### Effect of share of Ge replaced by Si on the density of GeSnO4 (I4_1md)

The target is a density of 6.43 g/cm³ for GeSnO4 (I4_1md), within 0.03 g/cm³. To find the share of Ge replaced by Si that gives it, runs with MACE-MPA-0+D3(BJ) in MACE were made. At present, runs can be set up at 0, 25, 50, 75 and 100 % only.

At 50 %, the first run gives 6.12 g/cm³.

One run leaves the direction open, and the value is too low. The second run, at 100 %, gives 5.76 g/cm³.

According to a straight line through the last two runs, about 7 % should meet the target. The run at 0 %, the closest setting, gives 6.44 g/cm³.

This lies within the tolerance, and the search ends here.

Listed in the following table are all runs, in the order they were made.

| share replaced (%) | density (g/cm³) |
|---|---|
| 50 | 6.12 |
| 100 | 5.76 |
| 0 | 6.44 |